This entry searches 11 crystals of space group P4/mmm for a volume per atom of 11.19 Å³ within 0.70 Å³, calculating one candidate at a time by LDA in VASP. I list the candidates with their mean atomic mass, which is known in advance.

| candidate | mean atomic mass (u) |
|---|---|
| LaYBi2Se4 | 120.21 |
| CsSn4As3 | 104.06 |
| Ba6ZrSnO2 | 106.59 |
| TiGa2Ag | 73.80 |
| Pb2TeSe | 155.24 |
| CrAl2Fe | 40.45 |
| MgCdO2 | 42.18 |
| TaGa | 125.34 |
| AlCo2W | 82.17 |
| Mg2PbBiBr3 | 100.64 |
| AlCuRh2 | 74.09 |

The choice is guided by a trend seen earlier for crystals of space group P4/mmm. Where the mean atomic mass is higher, the volume per atom is mostly larger as well. A first calculation, for Pb2TeSe, gives a volume per atom of 30.20 Å³. To bring the value down I take AlCuRh2, whose mean atomic mass of 74.09 u is lower. It yields 12.54 Å³. A linear estimate from the last two results places the target near a mean atomic mass of 67.89 u. The closest remaining candidate is TiGa2Ag (73.80 u). It gives 15.08 Å³. Contrary to the rule of thumb, TiGa2Ag lands further from the target. The mean atomic mass evidently does not decide everything, and the search goes on. Since the result lies above the target, I choose a candidate with a lower mean atomic mass. It is MgCdO2 (42.18 u), and the result is 11.23 Å³. So this is the crystal the search was meant to find.